This section searches for the pressure at which Zn3Cd2Te4Se (R3m) has a change in volume per atom of -2.9 %, within 0.1 %. The runs use r2SCAN in VASP. No values are stored for settings other than 0.5, 1, 1.5 and 2 GPa.

First, at 2 GPa: -3.7 %. A first run at the edge of the range gave a value that was too low. Because settings remain on one side only, 1.5 GPa is tried next. It gives -2.9 %. This is within the tolerance, so the search ends here.